r2SCAN+D3(BJ) calculations in the unnamed code are used to find the share of Ta replaced by Nb that gives TaS2 (CdI2 type) a lattice parameter c of 5.8932 Å. A result within 0.0030 Å counts as a match. Only 0, 25, 50, 75 and 100 % can be used as settings.

At 25 %, the first result is 5.9316 Å.

The result is too high. With only one point, the direction is unknown. A second run at 0 % gives 5.9455 Å.

The next setting comes from a straight line through the last two runs, which gives about 94 %. The nearest available choice is 100 %. The run there gives 5.8924 Å.

100 % gives 5.8924 Å, which matches 5.8932 Å within the tolerance. The search used three runs.